Search among crystals of space group I-4 for a target effective hole mass

This search looked among 8 crystals of space group I-4 for one with an effective hole mass of 1.236 mₑ, within 0.060 mₑ. Candidates were calculated one after another using r2SCAN+rVV10 in the unnamed plane-wave code. Before the search, the minimum direct gap of each candidate was already known from earlier calculations:

```
candidate  minimum direct gap (eV)
Sc2TaNbO8                     4.18
GaAg2BS4                      2.29
Sc2TaVO8                      2.86
SiSnPb2P4                     0.56
ZnSnPbSe4                     1.45
ZnSiPbSe4                     1.67
Sc2TaBiO8                     2.16
Zn2SiSnP4                     1.71
```

For crystals of space group I-4, earlier results indicated that the effective hole mass is mostly larger where the minimum direct gap is larger. This was used to pick candidates.

1. First, Sc2TaVO8 was calculated, giving 2.176 mₑ.
2. The value exceeded the target, so the search moved to a smaller minimum direct gap, taking ZnSnPbSe4 (1.45 eV). It gave 1.212 mₑ.

The value was within the tolerance, so this crystal was taken as the result of the search.